The question was at which strain along [100] under uniaxial stress the uniaxial stress of Cu2HgGeS4 (I-42m) reached -0.5 GPa, within 0.1 GPa. We answered it with HSE06 calculations in the unnamed code. The answer had to come from runs at -2, -1, +1 and +2 %. Those were the only settings allowed.

The first run was at +1 %. It gave 0.5 GPa. So far the result was too high. It is known that more stretching needs more tensile stress. That pointed to -2 % as the next setting. The run gave -1.0 GPa. The linear estimate from the last two runs was about -1.0 %. The nearest setting we could use was -1 %. There the value was -0.5 GPa. The target was -0.5 GPa, and this result fell within the tolerance. The search ended.